The task is to find the pressure at which H4SeC7 (Pbca) has an effective hole mass of 1.454 mₑ, within 0.040 mₑ. The calculations are carried out with LDA in CP2K 2026.2. Each crystal structure was first relaxed with HSE06+D3, and the calculations were then performed on the relaxed structures. Calculations can only be run at the following settings: 0, 1, 2 and 4 GPa.

The first calculation is made at 0 GPa and gives 1.812 mₑ. At the extreme setting the value is too high. With no setting further out to try, the search has to continue on the opposite side, and 1 GPa is the next candidate. Its result is 1.431 mₑ.

This is within the tolerance, so the search stops here. Interpolated between the runs, the value of exactly 1.454 mₑ lies at about 0.94 GPa.